Finding the pressure that gives GePbCO6 (P2) the wanted lattice parameter a

For GePbCO6 (P2), we search for the pressure that gives a lattice parameter a of 4.5668 Å, within 0.0100 Å. Each run uses PBE in GPAW. We can run the calculations only at 0, 2.5, 5 and 7.5 GPa.

We start at 5 GPa and get 4.6617 Å. So far the result is too high. We know that pressure usually shortens the lattice parameters, so the next run uses 7.5 GPa and gives 4.5615 Å. That is within the tolerance, so no further runs are needed. Between the runs, an interpolation puts exactly 4.5668 Å at about 7.37 GPa.